Which of 9 crystals of space group Pm has a band gap of 0.848 eV, within 0.030 eV? The band gap is calculated with HSE06 in PySCF, one candidate at a time. PBE was used beforehand to relax the crystal structures.

Each candidate's mean atomic mass is known beforehand and shown in the table below.

| candidate | mean atomic mass (u) |
|---|---|
| ScAlGaInN4 | 39.1 |
| AlGa2BP4 | 37.6 |
| Sn2TeS | 99.3 |
| SiGe | 50.4 |
| SnPbTeS | 121.4 |
| ScAlGaBP4 | 34.5 |
| Pb2TeS | 143.5 |
| Si2GeSn | 61.9 |
| Cd3HgSe2S2 | 95.0 |

Among crystals of space group Pm, a higher mean atomic mass has mostly gone with a smaller band gap in earlier results. The search uses this as a guide.

For the first candidate, Sn2TeS, the result is 0.574 eV. Too low. Next comes Si2GeSn, whose mean atomic mass is lower at 61.9 u, and it gives 0.604 eV. SiGe follows, as its mean atomic mass of 50.4 u is lower and the last result was too low. The result is 0.845 eV. Here the result falls within the tolerance, identifying this crystal as the one looked for.